The mean nearest-neighbour distance of ZnTe (wurtzite) depends on the share of Zn replaced by Cd, and r2SCAN runs in the unnamed plane-wave code are used to find where it reaches 2.76 Å, within 0.01 Å. Only the settings 0, 16.7, 66.7, 83.3 and 100 % are supported for runs.

The search starts at 66.7 %, where the result is 2.71 Å. The value is below the target, and the direction is not yet known. A second run is made at 0 %, giving 2.65 Å.

Wrong direction, so the next run is placed at 83.3 %, on the other side, with the result 2.76 Å. With this result inside the tolerance, the workflow finishes after three runs.